At which shear strain between [11-20] and [1-100] does the mean nearest-neighbour distance of GaP (R-3m) come to 2.264 Å, within 0.001 Å? The question is addressed by calculations with LDA, carried out in CP2K. Because the runs were restricted to 0, +1.5, +3 and +4.5 %, intermediate settings are not considered here.

At 0 %, the initial calculation yields 2.273 Å. Because the opening run at the extreme end of the range already produced a value above the target, the search could move in one direction only. At +1.5 % the result was 2.270 Å. A linear estimate based on the last two results gives about +4.5 %. At +4.5 %, the nearest available setting, the value is 2.264 Å. With this value inside the tolerance, no further runs are needed.